# The biaxial strain in the (0001) plane needed for a set density of GaInO3 (R-3)

Goal: the biaxial strain in the (0001) plane at which GaInO3 (R-3) has a density of 6.880 g/cm³, within 0.010 g/cm³. Calculations with PBEsol in Quantum ESPRESSO 7.5. The settings are limited to -1.6, -0.8, 0, +0.8 and +1.6 %.

The first setting, 0 %, gives 6.943 g/cm³. Because stretching a crystal usually lowers its density and the current value is too high, +1.6 % is tried next. It gives 6.814 g/cm³. A straight line through the last two results points to about +0.78 %. +0.8 % is the nearest setting and gives 6.881 g/cm³. This is within tolerance, and the search ends after three runs.